The aim of this search is to identify, among 10 crystals of space group I4/mmm, one whose Young's modulus equals 211.27 GPa to within 6.00 GPa. Each candidate was calculated individually with SevenNet at the SevenNet-0 level. Each candidate's volume per atom is already known from earlier calculations, and the values are tabulated as follows.

```
candidate  volume per atom (Å³)
Nb2W2C3                  12.296
NaYBi                    33.617
Fe2CoPt                  12.473
Al6CoNi2                 14.916
Zr4CrC2N3                12.036
Ni5Au3                   13.707
InCo2Ni                  13.254
Zr2NbO6                  11.096
KLaZrSnO6                14.192
Al6CuPt2                 17.008
```

Among crystals of space group I4/mmm, a larger volume per atom has in earlier results mostly gone with a lower Young's modulus. The selection of candidates was guided accordingly. The first calculation, for Ni5Au3, yields a Young's modulus of 91.50 GPa. The result is under the target, so we moved to Zr2NbO6, a crystal with a smaller volume per atom (11.096 Å³). Its value is 214.08 GPa. This is the crystal sought, identified after two runs.